The aim is to find the biaxial strain in the (001) plane that brings the volume per atom of AlGaPN (Pmc2_1) to 15.91 Å³, to within 0.04 Å³. Calculations use RPBE+D3 in GPAW 26.7.0. The available settings are -1.5, -0.75, 0, +0.75 and +1.5 %, and runs are limited to these.

Starting at 0 %, the calculation yields 15.56 Å³. Next comes +0.75 %, chosen because stretching a crystal usually gives it more volume and the value so far is too low. This run gives 15.74 Å³. The linear estimate from the last two runs is about +1.46 %. At +1.5 %, the nearest setting available, the result is 15.92 Å³. This lies within the tolerance of the target, so the search ends after three runs.